# Which strain along [11-20] under uniaxial stress gives W3MoSe5S3 (P3m1) the required minimum direct gap

We search for the strain along [11-20] under uniaxial stress that brings the minimum direct gap of W3MoSe5S3 (P3m1) to 0.912 eV within 0.007 eV, using GFN1-xTB in tblite. The available runs cover -3, -2, -1 and 0 % and no settings in between.

We start at 0 % and obtain 0.861 eV. The search opens at the extreme end of the range, and the result there is too low. That leaves settings on one side only. We run -1 % next and obtain 0.910 eV. This is close enough to 0.912 eV to meet the tolerance, so no further runs follow.